Calculations with PET-OMAD-S in UPET 0.3.1 are used to search 15 crystals that contain potassium for one with a density of 6.29 g/cm³, within 0.20 g/cm³. Only one candidate is calculated at a time. Values of mean atomic mass, already available for all candidates, are listed here.

<table>
<tr><th>candidate</th><th>structure</th><th>mean atomic mass (u)</th></tr>
<tr><td>K4Cl3F</td><td>Pm-3m</td><td>35.2</td></tr>
<tr><td>KIO3</td><td>R3m</td><td>42.8</td></tr>
<tr><td>KCl</td><td>zinc blende</td><td>37.3</td></tr>
<tr><td>K3Bi</td><td>P6_3/mmc</td><td>81.6</td></tr>
<tr><td>KAg3</td><td>Cu3Au type</td><td>90.7</td></tr>
<tr><td>RbK3Se2</td><td>P6/mmm</td><td>60.1</td></tr>
<tr><td>K2TiBr2Cl4</td><td>Imm2</td><td>47.5</td></tr>
<tr><td>KNaSe</td><td>half-Heusler</td><td>47.0</td></tr>
<tr><td>KMgAs</td><td>P4/nmm</td><td>46.1</td></tr>
<tr><td>K10BrN3</td><td>P-6m2</td><td>36.6</td></tr>
<tr><td>KCu4Se3</td><td>P4/mmm</td><td>66.3</td></tr>
<tr><td>KYNiO3</td><td>Imm2</td><td>39.1</td></tr>
<tr><td>K10Au2AsP3</td><td>P3m1</td><td>59.5</td></tr>
<tr><td>KCuTe</td><td>P6_3/mmc</td><td>76.7</td></tr>
<tr><td>KLaSn2O6</td><td>P4/mmm</td><td>51.1</td></tr>
</table>

Earlier results for crystals that contain potassium show that those with a higher mean atomic mass mostly have a higher density. This is used to guide the choice of the next candidate.

1. The search is begun with KYNiO3, for which 5.12 g/cm³ is obtained.
2. A value below the target calls for a crystal with a higher mean atomic mass. The choice falls on KLaSn2O6 (51.1 u), which yields 6.29 g/cm³.

This crystal is therefore the one sought, and the search is ended.